## Setting the band gap of WMoSe4 (single layer) through the biaxial strain in its plane

I search for the biaxial strain in its plane that gives WMoSe4 (single layer) a band gap of 1.26 eV, within 0.03 eV. The runs use HSE03 in VASP 6.6.1. For the structures, I rely on relaxations done with PBE before the present calculations. Keep in mind that the setup allows 0, +1, +2 and +4 % and nothing else.

The first result, at 0 %, is 1.80 eV. The first run was made at an extreme of the available settings, and the value obtained was too high. Only the settings on one side therefore remain, and +2 % is taken next. It gives 1.59 eV. From the last two runs, a linear estimate gives about +5.1 %. The nearest available setting is +4 %, and there I get 1.28 eV. That is within the tolerance, and the search stops here.